Suppose we need a crystal with a density of 6.1 g/cm³, within 0.1 g/cm³, from a set of 10 crystals that contain oxygen. Calculations with PBE in VASP 6.6.1 are done for one candidate after another. Below we list the mean atomic mass of all candidates, which is already known.

| candidate | mean atomic mass (u) |
|---|---|
| BaTiO3 (P4mm) | 47 |
| Ca2HfRuO6 (C2/m) | 46 |
| BaCdSO (R3m) | 74 |
| Ti2CO (R-3m) | 31 |
| AlGa2InO6 (Cm) | 38 |
| BaSrHf2O6 (P4/mmm) | 68 |
| Ba2TaBiO6 (Fm-3m) | 76 |
| W2SiGeO8 (Cmm2) | 50 |
| MgSn2PbO6 (R3) | 56 |
| ZrTi2NbO8 (I-4m2) | 34 |

Since earlier results for crystals that contain oxygen show that a higher mean atomic mass mostly goes with a higher density, this trend serves as a guide in the search.

We begin with Ba2TaBiO6, which gives 7.7 g/cm³. Being above the target, this points to a lower mean atomic mass, so we try MgSn2PbO6 at 56 u. It yields 7.0 g/cm³. The value lies above the target, so the next candidate should have a lower mean atomic mass. We choose Ca2HfRuO6 (46 u) and obtain 6.1 g/cm³. It matches the target of 6.1 g/cm³, and the search stops with this crystal.